## Screening crystals that contain yttrium by formation energy

We searched 9 crystals that contain yttrium for one with a formation energy of -0.7963 eV/atom, within 0.0400 eV/atom, computing the formation energy of each candidate in turn with TM in VASP. Earlier calculations give the volume per atom of each candidate, listed below.

| candidate | structure | volume per atom (Å³) |
|---|---|---|
| Y3ZnN | Pm-3m | 21.4 |
| YCuO3 | cubic perovskite | 10.6 |
| YTaN2 | P6_3/mmc | 12.0 |
| Y2ScN3 | Immm | 13.6 |
| Y3CdN | Pm-3m | 22.2 |
| YN | rock salt | 14.6 |
| Y3CuN | Pm-3m | 21.0 |
| YSc2InN4 | Cmmm | 12.6 |
| Y3MgN | Pm-3m | 22.9 |

Among crystals that contain yttrium, a larger volume per atom has mostly gone with a higher formation energy in earlier results, and this guides which candidate to try. We started with Y2ScN3, which gives -1.8509 eV/atom. The result is under the target, so the next choice was Y3MgN, with its larger volume per atom of 22.9 Å³. It gives -0.7915 eV/atom. This is within the tolerance, so the crystal sought has been found after two runs.